The question is which of 12 crystals of space group I-4 has an effective electron mass of 1.4 mₑ, within 0.1 mₑ. The effective electron mass is calculated for one candidate at a time with PBE in GPAW. Before these calculations, all structures were relaxed with PBEsol.

For each candidate, the table below lists the minimum direct gap from earlier calculations.

<table>
<tr><th>candidate</th><th>minimum direct gap (eV)</th></tr>
<tr><td>ScGaCu2Se4</td><td>1.1</td></tr>
<tr><td>SiPbO4</td><td>2.4</td></tr>
<tr><td>Zn4SiGeO8</td><td>2.5</td></tr>
<tr><td>LiIn2AuSe4</td><td>0.4</td></tr>
<tr><td>HfSi4C5</td><td>2.0</td></tr>
<tr><td>ScHf2TaO8</td><td>4.0</td></tr>
<tr><td>Zr2HfTiO8</td><td>3.5</td></tr>
<tr><td>ZrHf2TiO8</td><td>3.6</td></tr>
<tr><td>Ga4InN5</td><td>1.3</td></tr>
<tr><td>GaInB2N4</td><td>2.9</td></tr>
<tr><td>Ga2HgSe4</td><td>1.1</td></tr>
<tr><td>BPSe4</td><td>1.5</td></tr>
</table>

The choice is guided by earlier results for crystals of space group I-4. In these, crystals with a larger minimum direct gap mostly also have a larger effective electron mass.

First candidate: ZrHf2TiO8, with an effective electron mass of 3.0 mₑ. Since the value is too high, a smaller minimum direct gap is needed. HfSi4C5 has 2.0 eV and gives 1.4 mₑ. That matches the target of 1.4 mₑ, and the search stops after two runs.